## Finding a suitable minimum direct gap among crystals that contain cadmium

We have 8 crystals that contain cadmium and want one with a minimum direct gap of 6.33 eV, within 0.08 eV. The minimum direct gap is calculated for one candidate at a time, with PBE0 using VASP 6.6.1. These calculations start from structures that had been relaxed with r2SCAN, not with the method used for the values themselves. Each candidate's mean atomic mass is known in advance. The values are as follows.

```
candidate  structure  mean atomic mass (u)
CdSnO3           R-3                 55.82
Sc2CdTe4         I-4                101.82
Cd3HgSe4          Pm                106.71
YInCd2O5    P6_3/mmc                 56.50
CdCO3           R-3c                 34.48
Cd2TeSe          R3m                107.85
CdHg4S5         Imm2                107.51
CdAg2SnS4       Ama2                 71.89
```

The choice is guided by earlier results for crystals that contain cadmium. In these, a higher mean atomic mass mostly comes with a smaller minimum direct gap.

Our first choice is Sc2CdTe4, and its minimum direct gap turns out to be 3.30 eV. Below the target: a lower mean atomic mass is needed, and YInCd2O5, at 56.50 u, gives 3.12 eV. YInCd2O5 does not behave as the rule of thumb predicts, since its result moved away from the target. So other factors besides the mean atomic mass play a part, and the search continues. As the value falls short of the target, a crystal with a lower mean atomic mass is chosen next. This is CdCO3, at 34.48 u, and the result is 6.34 eV. This crystal therefore meets the target, and the search stops after three runs.